The task is to find which of 9 crystals with the rutile structure has a static permittivity of 7.1, within 0.4. We shall calculate the static permittivity with PBEsol in the unnamed plane-wave code, taking one candidate after another. Earlier calculations provide the following values of the band gap for the candidates.

| candidate | band gap (eV) |
|---|---|
| SrCl2 | 5.2 |
| MgCl2 | 4.5 |
| CeO2 | 2.1 |
| SiO2 | 5.4 |
| GeO2 | 1.6 |
| ThO2 | 4.1 |
| CaF2 | 6.8 |
| MgBr2 | 3.1 |
| MgF2 | 6.9 |

We can use earlier results for crystals with the rutile structure here: those with a larger band gap mostly have a lower static permittivity, so this guides the choice. We begin with CeO2, which gives a static permittivity of 25.7. Since the value is too high, we look for a larger band gap. MgF2 has 6.9 eV, and its result is 5.4. The last two results define a straight line that reaches the target at a band gap of about 6.5 eV. CaF2, with 6.8 eV, is the closest of the remaining crystals, and it gives 6.7. The result is near enough to 7.1, and this crystal is the one we wanted.